Our target is a density of 9.569 g/cm³ for WAsI (Pm), with a tolerance of 0.030 g/cm³. The setting we vary is the biaxial strain in the (001) plane, and each run uses vdW-DF-C09 in SIESTA. Runs are limited to -4.5, -3, -1.5 and 0 %, and no other setting can be chosen.

At 0 %, the first calculation gives 9.380 g/cm³.

So far the result is too low, and stretching a crystal usually lowers its density. The search therefore moves to -1.5 %, on the side that corrects this, and obtains 9.573 g/cm³.

That is close enough to 9.569 g/cm³ to fall within the tolerance, and the search stops after two runs.

Exactly 9.569 g/cm³ would correspond to about -1.47 %, interpolated between the runs.